The ionisation energy of films with (110) faces that contain oxygen and a search for a set value

Among 12 films with (110) faces that contain oxygen, we search for an ionisation energy of 8.3 eV, with a tolerance of 0.2 eV. The ionisation energy is calculated for one candidate after another, with PBEsol in Quantum ESPRESSO.

The following table gives the band gap of every candidate, taken from earlier calculations.

| candidate | crystal structure | film | band gap (eV) |
|---|---|---|---|
| KTi2AlO6(110) | Amm2 | 6.4 Å | 0.59 |
| TaRhO4(110) | I4_1md | 7.1 Å | 0.31 |
| VCrO4(110) | Cmcm | 9.2 Å | 0.18 |
| Cs2NiO2(110) | I4/mmm | 6.2 Å | 1.14 |
| ZrTiO4(110) | Pmc2_1 | 3.6 Å | 3.78 |
| TaNO(110) | P2_1/c | 10.5 Å | 1.73 |
| GaPO4(110) | C222_1 | 5.0 Å | 4.47 |
| Zn2CdO3(110) | I4/mmm | 9.0 Å | 0.29 |
| Li2GeO3(110) | Cmc2_1 | 9.5 Å | 3.51 |
| Ba2CaMoO6(110) | Fm-3m | 8.9 Å | 1.92 |
| YVO4(110) | I4_1/amd | 5.0 Å | 3.13 |
| NbBO4(110) | I4_1/amd | 6.6 Å | 2.77 |

For films with (110) faces that contain oxygen, earlier results show that the band gap and the ionisation energy mostly rise together. So a larger band gap points to a higher ionisation energy. I chose candidates with this in mind.

First we calculate Cs2NiO2(110). It gives 3.5 eV. That value is too low. We move to a larger band gap and take GaPO4(110), whose band gap is 4.47 eV. The result is 8.4 eV. This result is within the tolerance, so the search is over. This is the crystal we wanted.